To find the pressure at which Zn3GaInO6 (R3m) attains a density of 6.2 g/cm³, within 0.1 g/cm³, we performed a series of PBE calculations with SIESTA. Since runs are possible only at 0, 5, 10 and 15 GPa, the answer is restricted to these values.

The search started from 0 GPa, which gives a value of 5.8 g/cm³. It is known that pressure raises the density. As the current result was too low, this pointed to 5 GPa as the next setting, and the run there gave 6.0 g/cm³. A straight line through the last two results reaches the target at about 10.0 GPa. The nearest available setting is 10 GPa, which gives 6.2 g/cm³. This is close enough to the target of 6.2 g/cm³ to fall within the tolerance, which ended the search.